Here I look among 11 crystals that contain selenium for one with a maximum zone-centre phonon frequency without LO shift of 199.1 cm⁻¹ within 5.0 cm⁻¹, calculating each candidate in turn with PET-OMat-S in UPET.

Here is the mean nearest-neighbour distance of each candidate as known from earlier calculations.

| candidate | mean nearest-neighbour distance (Å) |
|---|---|
| Cd5Te4Se (R3m) | 2.8114 |
| Zn8Te3SeS4 (P3m1) | 2.4285 |
| InAgSe2 (I-42d) | 2.6531 |
| WSnSe5 (I4mm) | 2.4690 |
| In2AgAsSe2 (I-4m2) | 2.6670 |
| TiSn3Se2S6 (C2) | 2.5398 |
| Cd2SeS (P-4m2) | 2.6088 |
| MgCd2Se2S (P3m1) | 2.7662 |
| Mg3Cu3SeS5 (P3m1) | 2.3431 |
| Ag3AsSe4 (I-42m) | 2.5127 |
| Cd5SnSe4S2 (P3m1) | 2.6615 |

In earlier results for crystals that contain selenium, the maximum zone-centre phonon frequency without LO shift is mostly lower when the mean nearest-neighbour distance is larger. This tells me which candidate to try. My first choice is Zn8Te3SeS4, which gives 290.2 cm⁻¹. To bring the value down I need a larger mean nearest-neighbour distance, so I calculate InAgSe2 (2.6531 Å) and find 191.9 cm⁻¹. Since that falls short, I pick Cd2SeS, with the smaller mean nearest-neighbour distance of 2.6088 Å. Its result is 235.7 cm⁻¹. Answer: no match found. Going by the results so far and the rule I followed, the mean nearest-neighbour distance of the wanted crystal should lie between 2.6088 Å and 2.6531 Å. No untried candidate falls in this interval. The nearest value came from InAgSe2, with 191.9 cm⁻¹.